## HfPbSO2 (P4/mmm): the pressure needed for a target change in volume per atom

Target: a change in volume per atom of −5.194 %, within 0.200 %, for HfPbSO2 (P4/mmm). Setting varied: pressure. Method: PBEsol in VASP 6.6.1. Calculations are available only at 2.5, 5, 7.5 and 10 GPa.

The search starts at 10 GPa, which gives −6.630 %. Starting from an end of the range gave a value that was too low. All remaining settings lie on one side, and 5 GPa is next. The result is −3.635 %. A straight line through the last two runs reaches the target at about 7.6 GPa. The nearest available setting, 7.5 GPa, gives −5.198 %. The result lies close enough to −5.194 %, within the tolerance, and the search is complete.